For NbW (Cmmm), the aim is a density of 14.63 g/cm³ within 0.03 g/cm³. The pressure is varied, and each setting is calculated with PBEsol in GPAW. The available settings for this search are 0, 3, 6, 9 and 12 GPa, so the answer has to be taken from these alone.

At 0 GPa, the starting point, the result is 14.01 g/cm³.

Because pressure raises the density, a result that is too low tells us which side of the range to try next. We therefore choose 6 GPa and obtain 14.33 g/cm³.

Drawing a straight line through the two most recent points gives roughly 11.6 GPa for the target. The closest setting we can use is 12 GPa, and it yields 14.64 g/cm³.

The result is close enough to the target of 14.63 g/cm³, and the search stops after three runs.